Question: which share of Sc replaced by Ga gives ScN (zinc blende) a lattice parameter a of 4.642 Å, to within 0.020 Å? Runs with VASP 6.6.1 at the PBEsol level settle it. Runs are available only at 0, 25, 62.5, 75 and 100 %.

At 100 %, the starting value is 4.496 Å.

Since the first run was already at an end of the range and came out too low, all remaining settings lie on one side. 62.5 % is next and gives 4.635 Å.

With 4.635 Å at 62.5 %, the target of 4.642 Å is met after two runs.